Task: find which of 12 crystals of four elements had an elastic constant C44 of 197 GPa, within 7 GPa. The elastic constant C44 was calculated with PET-OMAD-S in UPET, one candidate at a time. The volume per atom of each candidate was already known from earlier calculations:

\begin{tabular}{lrr}
\hline
candidate & structure & volume per atom (Å³) \\
\hline
ZnPb3Se2S2 & I4/mmm & 24.947 \\
Sc2Al2GaN5 & R3m & 12.125 \\
AlInCdSe4 & I-4 & 26.474 \\
Ga3InBi3P & R3m & 29.805 \\
Ga2BSbAs2 & P3m1 & 21.036 \\
YScAl2P4 & R-3m & 17.970 \\
TaNbV2O10 & P4 & 13.248 \\
RbSr2AsI2 & P-6m2 & 37.955 \\
Al3Ga5Sb3As5 & P3m1 & 24.942 \\
Ti2Ta2VC5 & R-3m & 10.078 \\
Y2Sc2GaN5 & R3m & 12.016 \\
Hf2TiC2N & P-3m1 & 11.239 \\
\hline
\end{tabular}

Earlier results for crystals of four elements showed that those with a larger volume per atom mostly had a lower elastic constant C44. This guided the choice of candidates. First candidate: TaNbV2O10. Its elastic constant C44 came out as 37 GPa. Result too low. Moved to a smaller volume per atom with Ti2Ta2VC5 (10.078 Å³): 199 GPa. That matched the target of 197 GPa within the tolerance, and the search among crystals stopped here.